At what share of N replaced by C does the density of states near the Fermi level of TaNbN2 (C2) come to 0.48 states/eV per atom? A result within 0.02 states/eV per atom is accepted, and each run is made with r2SCAN in Quantum ESPRESSO. All structures used here had been relaxed beforehand, with PBE. Only a limited set of settings is available for the calculations, namely 0, 33.3, 66.7, 83.3 and 100 %.

The search is begun at 66.7 %, where 0.40 states/eV per atom is found. The value falls short of the target, but one run does not show which way to go. A further run at 0 % is made, and 0.12 states/eV per atom is obtained.

From a linear estimate based on the last two results, the target should be reached near 86 %. The run is therefore made at 83.3 %, the closest setting available, and 0.47 states/eV per atom is obtained. This value is accepted, as it lies within the tolerance of the target.